Using CP2K at the PBE+D3 level, we search for the strain along [110] under uniaxial stress at which the volume per atom of MgAuSn (half-Heusler) equals 22.823 Å³ within 0.020 Å³. The set of settings at which runs were possible comprises -1.2, 0, +1.2 and +2.4 % and no others.

The search starts at 0 % and returns 22.746 Å³.

The current value is too low. As stretching a crystal usually gives it more volume, the appropriate next setting is +2.4 %, for which the calculation returned 22.986 Å³.

A straight line through the last two runs reaches the target at approximately +0.8 %. The nearest available setting, +1.2 %, gives 22.865 Å³.

Although 0 % and +1.2 % are neighbouring settings whose results enclose the target of 22.823 Å³, both remain outside the tolerance. The search therefore ends without a match. The closest result, 22.865 Å³, belongs to +1.2 %, and interpolation suggests that the target would be reached at about +0.8 %.